Choosing the biaxial strain in the (010) plane at which AlGaIn6S8 (Amm2) attains a required band gap

For AlGaIn6S8 (Amm2), which biaxial strain in the (010) plane gives a band gap of 1.033 eV, within 0.010 eV? We answer this with calculations in VASP, using r2SCAN. The choice of settings is limited to -2.4, -1.2, 0, +1.2 and +2.4 %, and no further values can be calculated.

We begin at -1.2 %, which gives 0.944 eV.

Too low, then. Since one run alone does not indicate the direction, we make a second at +1.2 % and obtain 1.003 eV.

A linear estimate from the last two runs puts the target at roughly +2.4 %. We therefore run at +2.4 %, the closest available setting, and obtain 1.040 eV.

With 1.040 eV at +2.4 %, the result is close enough to 1.033 eV, and the search ends after three runs.